## Search over the pressure for a target volume per atom of Al2In (I4/mmm)

To locate the pressure giving a volume per atom of 17.409 Å³ (within 0.100 Å³) for Al2In (I4/mmm), a series of PBEsol calculations was run in GPAW. The grid of settings comprised 0, 4, 8 and 12 GPa only.

Starting at 0 GPa, we obtained 19.309 Å³. The result was too high. It is known that pressure lowers the volume per atom. The search therefore moved to 4 GPa, and this run gave 18.257 Å³. From the last two points, a linear estimate put the target at roughly 7.2 GPa. The closest setting, 8 GPa, was used next and gave 17.471 Å³. The value was within the tolerance, and the search was complete after three runs.